We look for the biaxial strain in the (0001) plane at which GaInN2 (P3m1) has a volume per atom of 13.1 Å³. A deviation of up to 0.1 Å³ is accepted. Each run is a PBEsol calculation with Quantum ESPRESSO. Only the settings -1.2, 0, +1.2 and +2.4 % are available for runs.

Run 1 is at 0 % and gives 13.4 Å³. The last result is too high. The relevant physics is that stretching a crystal usually gives it more volume. -1.2 % lies on the side this suggests. Its result is 13.1 Å³. That is within the tolerance of the target. The search ends here.